Here we want to know what biaxial strain in the (001) plane brings the band gap of SiO2 (C222_1) to 5.451 eV, within a tolerance of 0.004 eV. Each step is a calculation with PBE using VASP 6.6.1. Before you choose, check which settings are available. The calculations exist only for -2, -1, 0, +1 and +2 %.

Our first try is at 0 %, and it gives 5.428 eV. Too low so far. One run is not enough to tell the direction, so the next calculation is at −2 %, giving 5.472 eV. Using a straight line through the two latest results, the estimate is about −1.0 %. The closest setting we can use is −1 %, and it yields 5.452 eV. We are now within the tolerance, which ends the search after three runs.

All of the runs discussed so far are collected in the following table, from first to last.

| strain (%) | band gap (eV) |
|---|---|
| 0 | 5.428 |
| −2 | 5.472 |
| −1 | 5.452 |